To identify, among 8 crystals of space group P4/mmm, a crystal with a bulk modulus of 76.1 GPa to within 6.0 GPa, GFN1-xTB calculations in tblite 0.8.0 are carried out for one candidate after another. The table below lists the mean nearest-neighbour distance of each candidate, taken from calculations carried out previously.

```json
[
  {"candidate": "GeSiC2", "mean nearest-neighbour distance (Å)": 2.142},
  {"candidate": "HfTiV2C2N2", "mean nearest-neighbour distance (Å)": 1.950},
  {"candidate": "GaAlAs2", "mean nearest-neighbour distance (Å)": 2.607},
  {"candidate": "TiVCN", "mean nearest-neighbour distance (Å)": 1.989},
  {"candidate": "ZnPb3Te3Se", "mean nearest-neighbour distance (Å)": 2.995},
  {"candidate": "Ag2BrCl", "mean nearest-neighbour distance (Å)": 2.850},
  {"candidate": "Al2AsP", "mean nearest-neighbour distance (Å)": 2.554},
  {"candidate": "Ti2CN", "mean nearest-neighbour distance (Å)": 2.119}
]
```

In earlier results for crystals of space group P4/mmm, the mean nearest-neighbour distances and bulk moduli have mostly moved in opposite directions, a larger mean nearest-neighbour distance usually meaning a lower bulk modulus. The selection follows this pattern.

We begin with TiVCN, which gives 237.2 GPa. This is too high, so a crystal with a larger mean nearest-neighbour distance is taken next: GaAlAs2, whose mean nearest-neighbour distance is 2.607 Å. It gives 78.5 GPa. The result agrees with the target of 76.1 GPa to within the tolerance, so this crystal is the one required.